This record covers a search among 10 crystals that contain aluminium for a minimum direct gap of 3.3 eV within 0.1 eV. The minimum direct gap of each candidate was calculated individually, using HSE06 in VASP. All calculations used structures previously relaxed at the r2SCAN level.

The candidates and their known mean atomic mass were as follows.

<table>
<tr><th>candidate</th><th>structure</th><th>mean atomic mass (u)</th></tr>
<tr><td>Al2GaN3</td><td>P4/nmm</td><td>27.62</td></tr>
<tr><td>AlIn5Sb6</td><td>P3m1</td><td>110.97</td></tr>
<tr><td>Al2Se2S</td><td>Imm2</td><td>48.79</td></tr>
<tr><td>AlGaInSb3</td><td>Imm2</td><td>96.13</td></tr>
<tr><td>AlInSbAs</td><td>P-4m2</td><td>84.62</td></tr>
<tr><td>AlGa2InP4</td><td>P-4m2</td><td>50.64</td></tr>
<tr><td>Al2GaInSb4</td><td>P3m1</td><td>90.69</td></tr>
<tr><td>LaMgAlO4</td><td>Aem2</td><td>36.31</td></tr>
<tr><td>ScAl2Ga3N6</td><td>P-4m2</td><td>32.68</td></tr>
<tr><td>AlGaInP3</td><td>Imm2</td><td>50.74</td></tr>
</table>

Earlier results for crystals that contain aluminium showed that those with a higher mean atomic mass mostly had a smaller minimum direct gap. This trend was used to choose the next candidate. A first calculation for ScAl2Ga3N6 returned 3.8 eV. To bring the value down, a higher mean atomic mass was needed. Al2Se2S, at 48.79 u, was calculated and returned 3.3 eV. This crystal fulfilled the target, 3.3 eV, and the search ended after two runs.